Looking among 11 crystals of space group Imma for a formation energy of -3.404 eV/atom within 0.100 eV/atom. Formation energy is calculated for one candidate at a time, with r2SCAN in GPAW. The table gives the mean nearest-neighbour distance of each candidate, taken from earlier calculations.

| candidate | mean nearest-neighbour distance (Å) |
|---|---|
| LaGa2 | 2.82 |
| TiSnSe4 | 2.61 |
| KPbP | 3.19 |
| HfTiSe4 | 2.59 |
| TiSnO3 | 2.06 |
| KHg2 | 3.22 |
| CaTiO3 | 2.03 |
| SrPdPt | 2.93 |
| SrTiO3 | 2.10 |
| AlCoGe | 2.40 |
| LaFeCo | 2.74 |

In earlier results for crystals of space group Imma, the formation energy is mostly higher when the mean nearest-neighbour distance is larger. This is used to pick candidates.

First candidate: LaFeCo, formation energy 0.121 eV/atom. This is too high, so a crystal with a smaller mean nearest-neighbour distance is taken next: CaTiO3, whose mean nearest-neighbour distance is 2.03 Å. It gives -3.414 eV/atom. That meets the target. The search ends with this crystal after two runs.